## Search over biaxial strain in the (010) plane for the in-plane stress of TaNbIn2O8 (P2)

The aim is the biaxial strain in the (010) plane at which TaNbIn2O8 (P2) has an in-plane stress of 2.33 GPa, within 0.40 GPa. Runs with PBEsol in the unnamed plane-wave code are used to find it. The available settings are limited to -1.5, -0.75, +0.75 and +1.5 %.

At -0.75 %, the first result is -2.10 GPa.

So far the value was too low. The next setting, +0.75 %, lies on the side indicated by the fact that more stretching needs more tensile stress. Its result was 2.08 GPa. This lies within the tolerance of the target, so the search ends.